This search looked among 10 crystals that contain sulfur for one with a density of 4.381 g/cm³, within 0.070 g/cm³, calculating one candidate after another with r2SCAN in the unnamed plane-wave code. Known values of the mean atomic mass for the candidates were as follows:

| candidate | structure | mean atomic mass (u) |
|---|---|---|
| Cu2HgSnTeSeS2 | Cm | 89.64 |
| NaLi2Bi3S6 | C2/m | 71.35 |
| HfVS4 | P2_1/m | 59.61 |
| KTl2Bi3S6 | C2/m | 105.60 |
| ZnIn3Se3S | Pm-3m | 84.85 |
| Zn4Se3S | Pm-3m | 66.31 |
| AlGaAu2S4 | I-4 | 77.36 |
| Zn2CdTe2S | Cm | 88.40 |
| Mg3Zn3SeS5 | P3m1 | 42.36 |
| Cd5Se4S | R3m | 91.00 |

Previous results for crystals that contain sulfur indicated that the density mostly rose with the mean atomic mass, those with a higher mean atomic mass having a higher density. The search followed this.

1. For AlGaAu2S4, the first candidate, the density came out as 6.123 g/cm³.
2. This was too high, so a crystal with a lower mean atomic mass came next: Mg3Zn3SeS5, whose mean atomic mass was 42.36 u. It gave 3.249 g/cm³.
3. Drawing a straight line through the last two results gave a mean atomic mass of about 56.15 u. HfVS4, at 59.61 u, was closest among those left and gave 5.394 g/cm³.

Search stopped after three runs. The results and the guiding rule placed the mean atomic mass of the wanted crystal between 42.36 u and 59.61 u. No candidate left untried had a mean atomic mass in that interval. Closest result: HfVS4, with 5.394 g/cm³.